Among 9 crystals of four elements, the task is to find a crystal whose shear modulus is 8.29 GPa to within 2.00 GPa. The shear modulus is calculated with PET-MAD-S 1.6, in UPET 0.3.1, candidate by candidate.

For each candidate, the mean nearest-neighbour distance from earlier calculations is as follows.

```json
[
  {"candidate": "Ti2TaNbSi4", "structure": "Pmm2", "mean nearest-neighbour distance (Å)": 2.5868},
  {"candidate": "Ti3NbSi2Ge2", "structure": "Pm", "mean nearest-neighbour distance (Å)": 2.5688},
  {"candidate": "WMoSiC", "structure": "Pmm2", "mean nearest-neighbour distance (Å)": 2.2876},
  {"candidate": "AlGa5Sb3P3", "structure": "Cm", "mean nearest-neighbour distance (Å)": 2.4449},
  {"candidate": "Na3Li3Br2Cl4", "structure": "C2/m", "mean nearest-neighbour distance (Å)": 2.6260},
  {"candidate": "Cs2SnPbCl6", "structure": "Fm-3m", "mean nearest-neighbour distance (Å)": 3.0290},
  {"candidate": "Ca2MgZnPd", "structure": "Imm2", "mean nearest-neighbour distance (Å)": 2.8436},
  {"candidate": "SrAgSeCl", "structure": "P4/nmm", "mean nearest-neighbour distance (Å)": 2.8571},
  {"candidate": "Rb2Mg2SbP", "structure": "P4mm", "mean nearest-neighbour distance (Å)": 3.0360}
]
```

For crystals of four elements, earlier data link a larger mean nearest-neighbour distance to a lower shear modulus in most cases, and this steers the selection.

The search starts with Ca2MgZnPd, which gives 19.41 GPa.

Too high, so the search moves to a larger mean nearest-neighbour distance and takes SrAgSeCl, with 2.8571 Å. The result is 19.04 GPa.

That is too high. The next candidate has a larger mean nearest-neighbour distance: Cs2SnPbCl6 (3.0290 Å), which gives 9.60 GPa.

That matches the target of 8.29 GPa within the tolerance, so this is the crystal looked for, found after three runs.